Goal: an effective electron mass of 0.131 mₑ, within 0.020 mₑ, among 10 crystals of space group I-42m. Method: r2SCAN in VASP, applied to one candidate after another. The band gap of every candidate is known from earlier calculations. Here they are.

| candidate | band gap (eV) |
|---|---|
| Zn4Te3Se | 1.7 |
| K6ZnCdH10 | 4.1 |
| Mg2AlCuTe4 | 1.9 |
| Li2HgSiSe4 | 1.6 |
| Mg2AlCuS4 | 2.6 |
| Li2CdSnS4 | 2.4 |
| AlAgHg2S4 | 0.9 |
| Ti2InAgO6 | 1.5 |
| LuScAl2O6 | 3.5 |
| Mg2AlCuSe4 | 2.0 |

Earlier results on crystals of space group I-42m help here. Where the band gap is larger, the effective electron mass is mostly larger. The next candidate is chosen on this basis.

Starting with Mg2AlCuSe4, we obtain 0.184 mₑ. Too high. The next choice is Mg2AlCuTe4, whose band gap is smaller, at 1.9 eV. Its result is 0.178 mₑ. The last result is too high. So the next candidate has a smaller band gap: Zn4Te3Se, at 1.7 eV. It gives 0.117 mₑ. The target was 0.131 mₑ. This crystal meets it, so the search stops here.